This section follows a search for the strain along [001] under uniaxial stress at which the maximum zone-centre phonon frequency without LO shift of NbP (I4_1md) equals 376 cm⁻¹ within 1 cm⁻¹, using PBE in VASP. It is worth keeping in mind that the runs are limited to a fixed set of settings, namely -1.5, 0, +1.5 and +3 %.

Our first run is at 0 %. It gives 382 cm⁻¹. We are above the target, and with only one run the way forward is not clear. At +3 % the value is 372 cm⁻¹. Drawing a straight line through the last two results, we expect the target near +1.8 %. We run the closest available setting, +1.5 %, and obtain 376 cm⁻¹. Since this lies within the tolerance, no further runs are needed. In total the search took three runs.

For reference, the runs described in this section are gathered below, listed in the order in which they were performed.

\begin{tabular}{lr}
\hline
strain (\%) & max. phonon at Γ, no LO shift (cm⁻¹) \\
\hline
0 & 382 \\
3 & 372 \\
1.5 & 376 \\
\hline
\end{tabular}